Which of 9 crystals of space group Pm has a longitudinal speed of sound of 7.771 km/s, within 0.100 km/s? The longitudinal speed of sound is calculated with PET-MAD-S 1.6 in UPET 0.3.1, one candidate at a time.

Known values of the mean atomic mass for all candidates:

```
candidate	mean atomic mass (u)
ZrHf2TiSi4	76.05
Ga2Tl2SeS3	90.42
Al7Ga2InSb6As4	73.67
Hf2Te3Se	136.46
Al2Ga3InN6	38.50
AlGa7Sb4As4	81.36
Ga2In2Sb3As	101.16
Si11Sn5	56.41
Al6SbAs2P3	43.87
```

Earlier results for crystals of space group Pm show that those with a higher mean atomic mass mostly have a lower longitudinal speed of sound. This guides the choice among the candidates.

The search starts with Ga2In2Sb3As, which gives 3.825 km/s. Too low, so the search moves to a lower mean atomic mass. The choice is Al6SbAs2P3, with 43.87 u, which gives 6.179 km/s. To raise the result, a crystal with a lower mean atomic mass is taken: Al2Ga3InN6 (38.50 u). Its result is 7.745 km/s. Its result meets the target of 7.771 km/s within the tolerance, and the search among the crystals ends.